## A screen of films that contain platinum by density of states near the Fermi level

Which of 12 films that contain platinum had a density of states near the Fermi level of 1.90 states/eV per atom, within 0.06 states/eV per atom? The density of states near the Fermi level was calculated for one candidate at a time with PBE in the unnamed plane-wave code. Below are the candidates together with their mean nearest-neighbour distance, as found in earlier calculations.

```
candidate          crystal structure                     film  mean nearest-neighbour distance (Å)
Hf4CdPt(100)                    C2/m                    5.8 Å                               2.8724
PtRh(101)                     P4/mmm                   20.3 Å                               2.7384
FeNi4Pt2(11-20)                 R-3m                    6.6 Å                               2.4614
Co2Pt3Rh(101)                 P4/mmm                   10.6 Å                               2.5771
Ti2AlPt2Si3(010)                   –   9 Å, Al at the surface                               2.4469
NiPtGe2(010)                  Pmn2_1                    5.6 Å                               2.3866
Fe2PdPt(110)                    Pmmm                    6.6 Å                               2.6319
Pt3Te4(10-11)                   R-3m                    6.9 Å                               2.6222
Ni2PtIrSi4(010)                    –  12 Å, Pt at the surface                               2.3417
Al3CoNiPt(110)                  C2/m                    9.7 Å                               2.4429
Al6Ni2Cu4Pt3(001)                  –  13 Å, Ni at the surface                               2.4752
Al6Cu4Ag2Pt3(001)                  –  13 Å, Ag at the surface                               2.5620
```

For films that contain platinum, earlier results suggested that a larger mean nearest-neighbour distance usually meant a higher density of states near the Fermi level, so the search followed that lead.

The first candidate was NiPtGe2(010), with a density of states near the Fermi level of 0.59 states/eV per atom. The value was too low, pointing to a larger mean nearest-neighbour distance. The next candidate, Fe2PdPt(110) with 2.6319 Å, gave 0.87 states/eV per atom. Since the value was below the target, Hf4CdPt(100) was tried next, with a larger mean nearest-neighbour distance of 2.8724 Å. The result was 2.13 states/eV per atom. Too high, and the search moved to a smaller mean nearest-neighbour distance, choosing PtRh(101) (2.7384 Å), which gave 1.90 states/eV per atom. With that result, the search had found its crystal after four runs.